I looked for the strain along [010] under uniaxial stress at which the mean nearest-neighbour distance of Zr3Hf4Sn (Pmm2) hits 3.0715 Å (tolerance 0.0010 Å), using PBEsol in VASP. Runs are only available at -1.5, -1, -0.5 and 0 %.

First run at 0 %, result 3.0785 Å.

Stretching a crystal usually moves its atoms apart. With the current value too high, that points to -1 %, and the run there gives 3.0645 Å.

A linear estimate from the last two runs points to about -0.50 %, so I ran the nearest setting, -0.5 %: 3.0716 Å.

This is within the tolerance, and the search is done.

For reference, here are all the runs in the order they were made.

```
strain (%),mean nearest-neighbour distance (Å)
0,3.0785
-1,3.0645
-0.5,3.0716
```